Adjusting share of Ca replaced by Cd to reach a target band gap for CaF2 (fluorite)

At which share of Ca replaced by Cd does the band gap of CaF2 (fluorite) reach 4.2 eV, within 0.2 eV? I answer this with WC calculations in Quantum ESPRESSO. The available settings are 0, 25, 50, 75 and 100 %. I cannot run the calculation at any other value.

Starting at 75 %, I get 3.5 eV. The value is below the target. With a single run I cannot tell which direction raises it, so I try 100 % next and get 2.9 eV.

Drawing a straight line through the last two points, I expect the target at about 46 %. The run at 50 %, the nearest setting, gives 4.1 eV. With that, the target is met and no further runs are needed.